Goal: an elastic constant C33 of 110.3 GPa ± 20.0 GPa among 11 crystals of space group P-3m1. Candidates are calculated one by one (PBE, Quantum ESPRESSO 7.5).

Known mean nearest-neighbour distances of the candidates, from earlier calculations:

| candidate | mean nearest-neighbour distance (Å) |
|---|---|
| Cs2TiF6 | 2.1840 |
| BaMg2Sb2 | 3.0442 |
| Ge2PbSe3 | 2.8893 |
| Ge2PbS3 | 2.7794 |
| Ca2PbF6 | 2.3874 |
| AlIn2N3 | 2.2209 |
| AlGaAg2O4 | 2.0183 |
| KTlI2 | 3.5778 |
| KTlCl2 | 3.2077 |
| Zr2HfN3 | 2.2733 |
| CsTlBr2 | 3.4888 |

For crystals of space group P-3m1, earlier results link a larger mean nearest-neighbour distance mostly to a lower elastic constant C33. The next candidate is picked accordingly.

For Zr2HfN3, tried first, the elastic constant C33 comes out at 415.6 GPa.

Above the target, so a larger mean nearest-neighbour distance is needed: KTlCl2, at 3.2077 Å, gives 34.5 GPa.

Linear estimate from the last two results: mean nearest-neighbour distance about 3.0218 Å. Closest remaining: BaMg2Sb2 at 3.0442 Å, result 64.9 GPa.

The last two results, joined by a straight line, point to a mean nearest-neighbour distance near 2.8000 Å. Ge2PbS3, at 2.7794 Å, comes nearest and gives 101.3 GPa.

So this crystal is the one sought.